Among 12 crystals of two elements, I searched for one whose density is 5.419 g/cm³ to within 0.300 g/cm³. Each candidate was calculated separately with PBE in SIESTA.

The candidates and their known mean atomic mass are as follows.

```
candidate   structure  mean atomic mass (u)
V4Ag5          I4/mmm                  82.6
ZnNi           P4/mmm                  62.0
TiTa            P-3m1                 114.4
IrO2           rutile                  74.7
CdAg3        P6_3/mmc                 109.0
Sr2N             R-3m                  63.1
LiMg            P-3m1                  15.6
CuRh           P4/mmm                  83.2
Ti3Co      Cu3Au type                  50.6
PdSi             Pnma                  67.3
TaMo           P4/nmm                 138.4
NiCu             R-3m                  61.1
```

Among crystals of two elements, earlier results indicate that a higher mean atomic mass usually comes with a higher density. This tells me which candidate to try. My first calculation was for NiCu. It gave 9.039 g/cm³. The result is above the target. Next came LiMg, with a lower mean atomic mass of 15.6 u, which gave 1.211 g/cm³. The two latest results, joined by a straight line, point to a mean atomic mass of roughly 40.1 u. I chose Ti3Co, whose mean atomic mass of 50.6 u is closest, and got 5.535 g/cm³. With this result inside the tolerance, I have found the crystal, after three runs.